### On the pressure required for a specified change in volume per atom in KTaO3 (cubic perovskite)

For KTaO3 (cubic perovskite), the pressure is to be found at which the change in volume per atom equals -2.18 % within 0.30 %. To this end, a series of calculations is performed in GPAW with LDA. Runs were possible at 5, 10, 15 and 20 GPa only, and the discussion below is confined to these settings.

At 20 GPa, the initial calculation yields a value of -7.43 %. The value obtained at the extreme setting used first is too low. This leaves only the settings on one side to be examined, beginning with 10 GPa, for which the calculation gives -4.09 %.

The straight line defined by the last two results crosses the target at roughly 4.3 GPa. The run at 5 GPa, the nearest setting, gives -2.15 %. This lies within the tolerance, and the search therefore ends after three runs.